I looked for the biaxial strain in its plane at which Hf2TeSeS2 (single layer) has a minimum direct gap of 1.14 eV, within 0.01 eV. The runs used r2SCAN in GPAW. We can only run it at 0, +0.5, +1 and +1.5 %.

I started at 0 %. That gave 1.03 eV. My first run was at an end of the range. The value came out too low. That leaves settings on one side only, so I moved to +0.5 %. It gives 1.09 eV. A straight line through the two latest results hits the target near +0.92 %. The nearest setting is +1 %, and there the result was 1.14 eV. This lies within the tolerance of the target. The search took three runs.